# Which of the crystals of four elements reaches the wanted density

Which of 13 crystals of four elements has a density of 8.4 g/cm³, within 0.2 g/cm³? The density is calculated with PBEsol in VASP, one candidate at a time.

The mean atomic mass is already known for every candidate:

| candidate | structure | mean atomic mass (u) |
|---|---|---|
| ScGeSbTe4 | P2 | 107.1 |
| Cs2Pd2PtS4 | Fmmm | 89.1 |
| Ba2LaAu3O7 | Pmmm | 85.9 |
| CoNiRu2Si4 | Cmmm | 54.0 |
| SrHfBiSb5 | P4/mmm | 135.5 |
| Hf2SiGeO8 | P3m1 | 48.8 |
| LuGa2InO6 | Cm | 52.5 |
| ZrHfSiO6 | P222_1 | 43.8 |
| RbMgInP2 | P-4m2 | 57.3 |
| CuAuBiSb | P3m1 | 147.8 |
| KScZr2O6 | P4/mmm | 36.2 |
| Li2TaNbSe6 | R3 | 76.2 |
| ZnSn4Te4Se | R3m | 113.0 |

Earlier results for crystals of four elements show that those with a higher mean atomic mass mostly have a higher density. This guides the choice of the next candidate.

CoNiRu2Si4 is calculated first. The result is 7.7 g/cm³.

The value lies below the target, so the next candidate needs a higher mean atomic mass. RbMgInP2, with 57.3 u, gives 3.2 g/cm³.

For RbMgInP2 the value went the wrong way, contrary to the rule of thumb. The mean atomic mass alone does not decide the outcome, and the search continues. Since the value is too low, SrHfBiSb5 is chosen next for its higher mean atomic mass, 135.5 u. It gives 8.4 g/cm³.

This crystal is the one that was looked for, and the search ends after three runs.